From a pool of 11 crystals that contain lead, one candidate at a time is calculated with PBE in VASP, with the goal of finding a density of 6.8 g/cm³ to within 0.2 g/cm³. Each candidate is listed below together with its mean atomic mass, which is known beforehand.

```
candidate,structure,mean atomic mass (u)
BaPb4,P6/mmm,193.23
Sn3PbS4,Cm,86.45
Ca2Li2Pb,P4/mmm,60.25
SnPb3S4,P1,108.57
PbB,wurtzite,109.00
Ca2PbSe3,P6/mmm,87.38
MoPbH3,cubic perovskite,61.23
MoPb2,P6/mmm,170.12
Pb2F,I4/mmm,144.47
PbTiO3,cubic perovskite,60.61
LiPb2O3,P6/mmm,78.22
```

The choice of candidates is guided by the observation, from earlier results for crystals that contain lead, that a higher mean atomic mass tends to coincide with a higher density.

The search starts with Pb2F, yielding 10.3 g/cm³.

With the value too high, a lower mean atomic mass is sought, and LiPb2O3 (78.22 u) is selected. It returns 6.9 g/cm³.

This crystal therefore meets the criterion of 6.8 g/cm³, and the search concludes after two runs.